At which biaxial strain in the (0001) plane does the density of CdPbSe2 (R-3m) come to 7.32 g/cm³? The tolerance is 0.02 g/cm³. Runs are done with SevenNet-0 in SevenNet. The choice is limited to -1.5, 0, +1.5 and +3 %. Runs at other settings are not possible.

First setting 0 %. The value comes out as 7.42 g/cm³. Stretching a crystal usually lowers its density. The value so far is too high. So +3 % is tried next. It gives 7.22 g/cm³. By a straight line through the last two results, the target lies near +1.5 %. +1.5 % is the closest setting available. It yields 7.32 g/cm³. +1.5 % gives 7.32 g/cm³, which meets the target. Three runs were needed.

The table below gives every run described above, in order.

```
strain (%)	density (g/cm³)
0	7.42
3	7.22
1.5	7.32
```